Search for a target density among crystals of 5 elements

The aim is to find which of 12 crystals of 5 elements has a density of 4.8 g/cm³, within 0.2 g/cm³. The density is calculated for one candidate at a time with revTPSS in VASP.

The mean atomic mass of each candidate is already known and is listed below.

\begin{tabular}{lrr}
\hline
candidate & structure & mean atomic mass (u) \\
\hline
KNaTaNbO6 & F-43m & 43.2 \\
AlIn3SbAsP2 & Pm & 78.8 \\
Al3InSbAsP2 & Pm & 56.8 \\
Ti2PdPtSiGe & P-4m2 & 83.0 \\
Ti2PdPtSiGe & Pmm2 & 83.0 \\
Mg4ZrSi2SnN8 & P1 & 29.7 \\
BaSrZnTeO6 & F-43m & 51.4 \\
HfTiMo2CN3 & P3m1 & 59.0 \\
Mg4HfSi2SnN8 & P1 & 35.2 \\
AlGaIn4As5P & Cm & 80.1 \\
AlIn4SbAs5P & Cm & 84.5 \\
Mg2ZnCdS2O2 & Pm & 40.3 \\
\hline
\end{tabular}

Among crystals of 5 elements, a higher mean atomic mass has mostly gone together with a higher density in earlier results, and the choice was made accordingly.

For the first candidate, AlGaIn4As5P, the result is 5.1 g/cm³.

The value is above the target, and AlIn3SbAsP2, with a lower mean atomic mass of 78.8 u, is tried next. It gives 4.8 g/cm³.

This crystal is therefore the one that was looked for.